The target is a band gap of 3.284 eV for La2Zr2O7 (Fd-3m), to within 0.050 eV. The setting varied is share of La replaced by Y, and each run uses PBE in Quantum ESPRESSO. Of all possible settings, only 0, 25, 50, 75 and 100 % are covered by calculations.

At 100 %, the starting point, the result is 2.908 eV. Too low a value at the very first setting, which lies at one end of the range, leaves settings on one side only. Of these, 75 % is tried next and gives 3.176 eV. A further step in the same direction, to 50 %, returns 3.438 eV. The search ends without a match. The target of 3.284 eV falls between the results for 50 % and 75 %, two neighbouring settings, and neither is within the tolerance. 75 % is closer, with 3.176 eV, and a straight line between the results meets the target at about 65 %.